Question: for which biaxial strain in the (001) plane is the maximum zone-centre phonon frequency without LO shift of MgZnTe2 (P-4m2) equal to 269.4 cm⁻¹, within 0.7 cm⁻¹? I settle it with calculations at the PBEsol level in VASP. Runs are only possible at 0, +1, +2 and +3 %.

My first calculation is at 0 %, and the result is 274.1 cm⁻¹. Starting from the extreme setting gave a value that is too high, so I move inward to +2 %. The result is 264.5 cm⁻¹. From the last two points, a straight line gives roughly +1.0 %. The closest setting I can use is +1 %, and it gives 269.2 cm⁻¹. The result lies within the tolerance, and I end the search.